**Screening crystals of four elements by band gap**

Here is the search for a band gap of 3.593 eV, within 0.100 eV, among 9 crystals of four elements. The band gap was calculated for one candidate at a time, with r2SCAN in GPAW 26.7.0. Bear in mind that the structures were relaxed with a different method, PBEsol, before these runs. The table below lists each candidate together with its mean atomic mass, known beforehand.

| candidate | mean atomic mass (u) |
|---|---|
| ZnCu2GeS4 (I-4) | 49 |
| TiCdSb2S6 (R3) | 60 |
| LaTaGe2O8 (I-4m2) | 49 |
| AlGa2AsP2 (I-4m2) | 51 |
| KGaSiO4 (P6_3) | 29 |
| NaLiBi2O6 (R3) | 54 |
| AlInCdTe4 (I-4) | 109 |
| TaNbV2Si4 (Pmmm) | 61 |
| ZrMoSi3Ge (Amm2) | 57 |

Within crystals of four elements, earlier results point to a smaller band gap for those with a higher mean atomic mass in most cases, so I used that as a guide.

First up was AlInCdTe4, at 1.553 eV. Being below the target, this pointed towards a lower mean atomic mass, so I took TaNbV2Si4 next, with a mean atomic mass of 61 u, and got 0.000 eV. With TaNbV2Si4 the search went backwards, despite the rule of thumb, so the mean atomic mass evidently isn't everything. Since the result is below the target, I picked KGaSiO4, whose mean atomic mass is lower, at 29 u. It came out at 4.654 eV. Too high, so I moved to a crystal with a higher mean atomic mass, namely LaTaGe2O8 (49 u), which gave 3.604 eV. So this is the crystal in question, and the search ended after four runs.